### Matching a target band gap within a set of crystals of space group Cmcm that contain iodine

In this protocol the band gap of 9 crystals of space group Cmcm that contain iodine is calculated one crystal after the other with r2SCAN in GPAW until one of them reaches 4.613 eV within 0.100 eV. Already available for every candidate is the mean atomic mass, listed in the following table.

| candidate | mean atomic mass (u) |
|---|---|
| CsAg2I2Br | 113.73 |
| CuI | 95.22 |
| CsPbI3 | 144.16 |
| TlPbI3 | 158.46 |
| AuI | 161.94 |
| TlI | 165.64 |
| LiI | 66.92 |
| SrTlI3 | 134.54 |
| CsCu2I3 | 106.78 |

Since earlier results for crystals of space group Cmcm that contain iodine show a smaller band gap mostly accompanying a higher mean atomic mass, this relation serves as a guide in the search.

The first candidate is TlI, for which the band gap comes out as 2.482 eV.

To raise the value toward the target, a crystal with a lower mean atomic mass is chosen next: CsAg2I2Br, at 113.73 u, which gives 2.747 eV.

Because the last result is too low, we move to CuI, whose mean atomic mass of 95.22 u is lower. The calculation yields 0.514 eV.

The calculation for CuI does not follow the rule of thumb and leaves the value further from the target. The mean atomic mass is therefore not the sole factor, and the search continues. Since the result lies below the target, we turn to a crystal with a lower mean atomic mass, namely LiI at 66.92 u. It gives 4.656 eV.

This lies within the tolerance around the target of 4.613 eV, so this crystal is the one sought, found after four runs.